To find the shear strain between [100] and [010] at which the minimum direct gap of Y2Sc3Al2InN8 (Pmm2) comes to 0.995 eV, give or take 0.010 eV, I did a series of r2SCAN runs in the unnamed code. The only settings available for runs are 0, +1.8, +3.6 and +5.4 %.

At 0 % the result is 1.093 eV.

Since the starting setting was already an extreme one and the result was too high, I could only move in one direction. The next run, with +3.6 %, gives 1.028 eV.

From a linear estimate over the last two runs, the target should be near +5.4 %. The nearest setting I can use is +5.4 %: 0.970 eV.

No available setting hits the target. The results for +3.6 % and +5.4 % bracket 0.995 eV, yet both miss the tolerance. I note +5.4 % as the closest, at 0.970 eV, and a linear interpolation puts the target at roughly +4.6 %.